# Selecting a crystal by elastic constant C11 from crystals of space group P3m1 that contain sulfur

Which of 10 crystals of space group P3m1 that contain sulfur has an elastic constant C11 of 60 GPa, within 3 GPa? The elastic constant C11 is calculated with MACE-MPA-0+D3(BJ) in MACE 0.3.16, one candidate at a time.

The table gives the formation energy of the candidates, known from earlier calculations.

```
candidate,formation energy (eV/atom)
ZnHg2Te2S,-0.1763
GeSeS,-0.2567
Ga3InSe2S2,-0.6188
SnSeS,-0.4699
ZrTiSe2S2,-1.3709
In4TeSeS2,-0.4711
GaTlS2,-0.4006
SiSeS,-0.5146
Zn3Hg3Te5S,-0.2262
CeSO,-2.6714
```

For crystals of space group P3m1 that contain sulfur, earlier results link a higher formation energy to a lower elastic constant C11 in most cases. The choice of the next candidate follows this trend.

Starting with ZrTiSe2S2, the result is 130 GPa. To lower the result, a crystal with a higher formation energy is taken: ZnHg2Te2S (−0.1763 eV/atom). Its result is 52 GPa. A straight line through the two latest results gives about −0.2988 eV/atom for the formation energy. The nearest candidate left, GeSeS at −0.2567 eV/atom, gives 127 GPa. The result is too high. A crystal with a higher formation energy follows, Zn3Hg3Te5S at −0.2262 eV/atom, and gives 61 GPa. This crystal meets the target of 60 GPa within the tolerance and is the one that was looked for.